Adjusting the share of Nb replaced by Cr to reach a set lattice parameter a in TaNbN2 (P-6)

The share of Nb replaced by Cr at which the lattice parameter a of TaNbN2 (P-6) attains 5.188 Å, within 0.010 Å, was located by means of PBEsol calculations in VASP 6.6.1. Runs are available at 0, 33.3, 66.7 and 100 % and at no other settings.

The first run was performed at 33.3 % and gave 5.140 Å. The value is too low, and one point alone does not indicate the direction of the trend. A second run at 100 % gave 4.993 Å.

A linear estimate based on the last two runs places the target near 12 %. We therefore calculated at 0 %, the closest available setting, and obtained 5.189 Å. With this value inside the tolerance, the search was concluded.